### Screening crystals with the half-Heusler structure for a given transverse speed of sound

This section searches 12 crystals with the half-Heusler structure for a transverse speed of sound of 2.038 km/s, with a tolerance of 0.080 km/s. The transverse speed of sound of each candidate is computed in turn with the unnamed code at the PBEsol level. The table below lists the mean nearest-neighbour distance of each candidate, taken from earlier calculations.

| candidate | mean nearest-neighbour distance (Å) |
|---|---|
| InCuAg | 2.63 |
| TiAlCu | 2.49 |
| VFeBi | 2.54 |
| RuWSi | 2.50 |
| MgCuBi | 2.74 |
| MgZnSn | 2.75 |
| VPtSi | 2.46 |
| PtRhSi | 2.43 |
| LuPtBi | 2.85 |
| HfNiGe | 2.51 |
| LiGaAu | 2.60 |
| ZrNiGe | 2.52 |

Earlier results for crystals with the half-Heusler structure show that those with a larger mean nearest-neighbour distance mostly have a lower transverse speed of sound. This was used to guide the choice.

The first calculation is for TiAlCu and gives 3.624 km/s.

Because the result is too high, MgCuBi is calculated next, as its mean nearest-neighbour distance of 2.74 Å is larger. It gives 2.062 km/s.

With this result the search is complete: this crystal is the one required.